The task is to find the biaxial strain in the (001) plane at which CaCO3 (Pnma) has an in-plane stress of -1.30 GPa, within 0.10 GPa. I use PET-OMat-S in UPET for the calculations. You can choose among -1.6, -0.8, +0.8 and +1.6 %, since these are the settings at which runs can be done.

My first run, at -0.8 %, gives -0.69 GPa. With the value too high, I look at what we know: more stretching needs more tensile stress. This points me to -1.6 %, and that run gives -1.37 GPa. That is close enough to -1.30 GPa, and the search ends.